The question is at which biaxial strain in the (0001) plane the volume per atom of Zn2CdHgS4 (P3m1) reaches 22.0 Å³, within 0.1 Å³. Calculations with r2SCAN in VASP provide the answer. Calculations are available only at -2, -1, 0, +1 and +2 %, so the search is confined to these settings.

The search begins at 0 %, where the value is 22.5 Å³.

It is known that stretching a crystal usually gives it more volume. As the result so far was too high, the search continued with -1 %, yielding 22.3 Å³.

The straight line connecting the two latest results crosses the target at about -2.5 %, and the nearest available choice, -2 %, gives 22.0 Å³.

This lies within the tolerance, and the search ended there.